The search looks among 8 crystals with the hcp structure for one with a density of states near the Fermi level of 1.356 states/eV per atom, to within 0.030 states/eV per atom. Candidates are calculated one after the other with RPBE in SIESTA.

For each candidate, the mean nearest-neighbour distance is already known from earlier calculations:

| candidate | mean nearest-neighbour distance (Å) |
|---|---|
| Pd | 2.804 |
| Mo | 2.775 |
| K | 4.520 |
| Ti | 2.913 |
| Li | 3.074 |
| Zr | 3.216 |
| Ta | 2.927 |
| Mg | 3.194 |

The choice is guided by a trend seen in earlier results for crystals with the hcp structure: those with a larger mean nearest-neighbour distance mostly show a lower density of states near the Fermi level.

The search starts with Ta, whose density of states near the Fermi level comes out as 1.319 states/eV per atom. That is too low, so a crystal with a smaller mean nearest-neighbour distance comes next: Ti, whose mean nearest-neighbour distance is 2.913 Å. It gives 1.106 states/eV per atom. This step, to Ti, went against the rule of thumb and away from the target. The mean nearest-neighbour distance is therefore not everything, and the search continues. Since the value is too low, the search turns to a smaller mean nearest-neighbour distance, choosing Mo (2.775 Å). It gives 1.344 states/eV per atom. That matches the target of 1.356 states/eV per atom, and the search stops with this crystal.